Which of 13 copper-doped crystals has a substitution energy of 11.6 eV, to within 0.1 eV? Calculations with PBEsol in VASP, one candidate at a time, answer this.

The table below lists the distance to the site's neighbours for each candidate, taken from earlier calculations.

\begin{tabular}{lrrr}
\hline
candidate & crystal structure & defect & mean distance to neighbours (Å) \\
\hline
AlPtMo6 & Pm-3 & Cu-doped, cell of 32 atoms & 2.7390 \\
ZrHfO4 & Pc & Cu-doped, cell of 24 atoms & 2.1339 \\
TaBe2 & cubic Laves & Cu-doped, cell of 24 atoms & 2.6990 \\
NiWO4 & P2/c & Cu-doped, cell of 24 atoms & 2.0578 \\
MgSc2Se4 & I4\_1/amd & Cu-doped, cell of 28 atoms & 2.4150 \\
MnNi3 & Cu3Au type & Cu-doped, cell of 32 atoms & 2.4755 \\
Na3AgO & Pm-3m & Cu-doped, cell of 35 atoms & 3.2335 \\
MnGaNi & P6\_3/mmc & Cu-doped, cell of 36 atoms & 2.6517 \\
CoIrSi4 & P4/mmm & Cu-doped, cell of 24 atoms & 2.4310 \\
Pd2Pt & P-3m1 & Cu-doped, cell of 27 atoms & 2.7155 \\
PdSe2 & Pa-3 & Cu-doped, cell of 24 atoms & 2.5493 \\
ZnCdTe2 & P3m1 & Cu-doped, cell of 36 atoms & 2.5429 \\
Li6ZnCd & R-3m & Cu-doped, cell of 32 atoms & 2.8587 \\
\hline
\end{tabular}

For copper-doped crystals, previous results suggest that the substitution energy is usually lower when the distance to the site's neighbours is larger. This steers the search. For Cu-doped AlPtMo6, the first candidate, the calculated substitution energy is 1.4 eV. This is below the target, so we move to a crystal with a smaller distance to the site's neighbours, namely Cu-doped ZrHfO4 (2.1339 Å), which gives 11.6 eV. The result meets the target of 11.6 eV, so this is the crystal we wanted.